**CuAg (P4/mmm): matching a target volume per atom through the strain along [100] under uniaxial stress**

For CuAg (P4/mmm), we looked for the strain along [100] under uniaxial stress at which the volume per atom was 14.410 Å³, give or take 0.006 Å³. We ran r2SCAN in VASP at one setting after another. We could only run calculations at -2, -1, 0, +1 and +2 %, so we limited the search to these settings.

We started at 0 % and got 14.428 Å³. At this point the value was too high. We knew that stretching a crystal usually gives it more volume, so we chose -2 % as the next setting, on the side that this pointed to. It gave 14.376 Å³. A linear estimate from the last two runs put the target near -0.7 %. We used -1 %, the closest setting we could take, and obtained 14.407 Å³. This met the target of 14.410 Å³ within the tolerance, so we stopped.